Among 10 crystals of space group I-4m2 that contain sulfur, the aim was to find one with a formation energy of −0.25 eV/atom, within 0.02 eV/atom. Each candidate was calculated separately with WC in SIESTA 5.4.2. From earlier calculations, the mean nearest-neighbour distance of every candidate was already known. These values are listed below.

```
candidate,mean nearest-neighbour distance (Å)
Zn5Se4S,2.43
MgZn2S3,2.36
Hg5Se4S,2.65
MgCd2SeS2,2.52
GeBiSbS4,2.73
MgCu2SeS2,2.30
Cd3TeS2,2.59
GeSb2S4,2.70
Cd5Se4S,2.62
GaGeBiS4,2.58
```

For crystals of space group I-4m2 that contain sulfur, earlier results had shown that a larger mean nearest-neighbour distance mostly went with a higher formation energy. The next candidate was chosen with this in mind.

The first calculation was for GeSb2S4, and the result was −0.30 eV/atom.

This was too low, so a crystal with a larger mean nearest-neighbour distance was chosen next: GeBiSbS4, whose mean nearest-neighbour distance was 2.73 Å. It gave −0.26 eV/atom.

This crystal was therefore the one sought, found after two runs.